**Determination of the biaxial strain in the (001) plane that gives EuCo2Si2 (I4/mmm) a specified mean nearest-neighbour distance**

Calculations with PBE in VASP 6.6.1 are used to find the biaxial strain in the (001) plane at which the mean nearest-neighbour distance of EuCo2Si2 (I4/mmm) comes to 2.403 Å, to within 0.002 Å. Calculations are available only at -3, -2, -1 and 0 %.

Starting at 0 %, the calculation gives 2.439 Å. The value obtained so far is too high. Since stretching a crystal usually moves its atoms apart, the next setting is −1 %, which gives 2.427 Å.

A straight line through the last two runs reaches the target at about −3.0 %. The nearest available setting lies at −3 %, where the result is 2.404 Å. This satisfies the tolerance. The search therefore ends, having required three runs in total.